**Searching crystals of space group P4mm for a desired maximum zone-centre phonon frequency without LO shift**

The question here is which of 11 crystals of space group P4mm has a maximum zone-centre phonon frequency without LO shift of 217 cm⁻¹ to within 20 cm⁻¹. We calculate the maximum zone-centre phonon frequency without LO shift candidate by candidate with PBEsol, using the unnamed code.

The following table collects the volume per atom for each candidate, as obtained in earlier calculations.

```
candidate  volume per atom (Å³)
Al3NiAgIr                 13.70
TiGeO3                    12.37
NbCuRhRu                  13.99
TiCuPtW                   14.55
Cu2AgPt                   13.56
TiCuRuW                   14.09
TaAlCoCu                  13.01
TiTaNb2N4                 10.23
Ca2In3As3                 23.08
TaAlCoNi                  12.59
AlCoCu2                   11.48
```

We are guided by earlier results for crystals of space group P4mm, in which a larger volume per atom mostly came with a lower maximum zone-centre phonon frequency without LO shift.

For TiTaNb2N4, the first candidate, we obtain 621 cm⁻¹. Being above the target, this calls for a candidate with a larger volume per atom. TiCuPtW, at 14.55 Å³, gives 262 cm⁻¹. To bring the result down, we pick a crystal with a larger volume per atom, namely Ca2In3As3 (23.08 Å³), and obtain 213 cm⁻¹. This meets the target of 217 cm⁻¹ within the tolerance, so the search ends with this crystal.